Among 8 crystals of space group R32, which one comes to a minimum direct gap of 5.30 eV, within 0.10 eV? To find out, LAK calculations are run in VASP, one crystal at a time. Before these calculations, the structures had been relaxed with PBEsol.

The table below gives the known mean atomic mass of each candidate.

| candidate | mean atomic mass (u) |
|---|---|
| ScAlO3 | 24 |
| YAlS3 | 42 |
| ZnSnO3 | 46 |
| AlGaO3 | 29 |
| ScGaO3 | 33 |
| YAlSe3 | 71 |
| KLiTa2O6 | 50 |
| SrZrAl2O6 | 33 |

For crystals of space group R32, earlier results suggest that mean atomic mass and minimum direct gap move in opposite directions: a higher mean atomic mass usually means a smaller minimum direct gap. This is how the candidates are chosen.

The first candidate is KLiTa2O6, with a minimum direct gap of 3.29 eV. Since the value lies below the target, we take ScGaO3, whose mean atomic mass is lower at 33 u. Its result is 4.94 eV. The linear estimate from the last two results is a mean atomic mass of about 29 u. The closest remaining candidate is AlGaO3 (29 u). It gives 5.32 eV. Since this lies within the tolerance, the search ends with this crystal.